Target: an electronic permittivity of 3.2, within 0.1. Candidates: 8 crystals of space group I4_1/amd. Method: PBE in VASP, one candidate per run.

Previous calculations provide the following minimum direct gap for the candidates.

| candidate | minimum direct gap (eV) |
|---|---|
| LaNO4 | 3.4 |
| SrCu2O2 | 1.8 |
| HfO2 | 4.7 |
| BaCu2O2 | 1.4 |
| HfSnO4 | 2.5 |
| TaBO4 | 3.5 |
| CaCu2O2 | 1.6 |
| CaWO4 | 4.4 |

Previous results on crystals of space group I4_1/amd indicate that the electronic permittivity is mostly lower when the minimum direct gap is larger. This trend directs the search.

The calculation for BaCu2O2 comes first and yields 5.8. The value is too high. The candidate CaWO4 has a larger minimum direct gap, 4.4 eV, and its result is 3.2. The search ends with this crystal.